The aim is to find the pressure at which the minimum direct gap of NaBr (rock salt) reaches 6.64 eV, within 0.01 eV, using G0W0@PBE calculations in ABINIT 10.8.3. Before these calculations, all structures were relaxed with PBEsol. We can run the calculations at 0, 0.5, 1, 1.5 and 2 GPa, and at no other settings.

The search begins at 1 GPa, which gives 6.71 eV. Since the value is too high and a single run gives no direction, 1.5 GPa is tried next, with a result of 6.77 eV. The linear estimate through the last two points is about 0.42 GPa. At 0.5 GPa, the nearest setting available, the result is 6.65 eV. Being within the tolerance, this result concludes the search.